Which of 10 crystals that contain indium has a maximum zone-centre phonon frequency without LO shift of 134.1 cm⁻¹, within 20.0 cm⁻¹? Runs with WC in Quantum ESPRESSO test one candidate at a time.

For every candidate, the mean atomic mass is known in advance. It is listed below.

| candidate | structure | mean atomic mass (u) |
|---|---|---|
| AlInBiAs | R3m | 106.43 |
| InPd | CsCl type | 110.62 |
| AlInAs2 | P-4m2 | 72.91 |
| InAlSb2 | P-4m2 | 96.33 |
| GaInN2 | P3m1 | 53.14 |
| InAs | wurtzite | 94.87 |
| InN | wurtzite | 64.41 |
| InN | rock salt | 64.41 |
| KGaIn2 | F-43m | 84.62 |
| ZnIn2 | fluorite | 98.34 |

Among crystals that contain indium, a higher mean atomic mass mostly goes with a lower maximum zone-centre phonon frequency without LO shift, according to earlier results. We use this to choose the next candidate. The first candidate, GaInN2, gives 644.4 cm⁻¹. Too high. So the next candidate has a higher mean atomic mass. This is InPd, at 110.62 u. Result: 146.7 cm⁻¹. This crystal meets the target. The search is complete.